### Adjustment of pressure to meet a Fermi velocity specification for PtSe2 (CdI2 type)

To find the pressure that brings the Fermi velocity of PtSe2 (CdI2 type) to 4.643 ×10⁵ m/s (within 0.020 ×10⁵ m/s), a series of PBE+D3(BJ) calculations was run in GPAW 26.7.0. Only the following settings can be checked: 0, 1, 2 and 3 GPa.

At 3 GPa, the starting point, the result is 4.978 ×10⁵ m/s. Run one was made at the end of the range and returned too high a value. That leaves settings on one side only. 1 GPa comes next and gives 4.790 ×10⁵ m/s. The next setting comes from a straight line through the last two runs, which hits the target at roughly -0.6 GPa. Nearest available is 0 GPa, with 4.654 ×10⁵ m/s. This lies within tolerance of the target of 4.643 ×10⁵ m/s, and the search ends after three runs.